### A crystal with a chosen volume per atom among crystals that contain aluminium

Which of 10 crystals that contain aluminium has a volume per atom of 13.73 Å³, within 0.40 Å³? Runs with PBE in VASP test one candidate at a time.

Each candidate's mean atomic mass is already available:

| candidate | structure | mean atomic mass (u) |
|---|---|---|
| Al3GaIn2As6 | P3m1 | 69 |
| AlAgB4C4 | P2/m | 23 |
| TiAl2Ru3 | P-3m1 | 68 |
| AlAsO4 | P3_221 | 28 |
| YAl3P3N | Cm | 35 |
| YSc2AlIn2N6 | C2 | 43 |
| MgAlAu | half-Heusler | 83 |
| Al2Ni | C2/c | 38 |
| Al12Cu3Pt | Im-3m | 44 |
| YSc2Al3O9 | Cmmm | 27 |

For crystals that contain aluminium, earlier results link mean atomic mass and volume per atom. A higher mean atomic mass mostly comes with a larger volume per atom. The choice below follows this.

1. AlAgB4C4 is calculated first. The volume per atom is 9.69 Å³.
2. Below the target. Next candidate: Al2Ni, with a higher mean atomic mass of 38 u. Result: 13.47 Å³.

This is the crystal we were looking for. No further candidate is needed.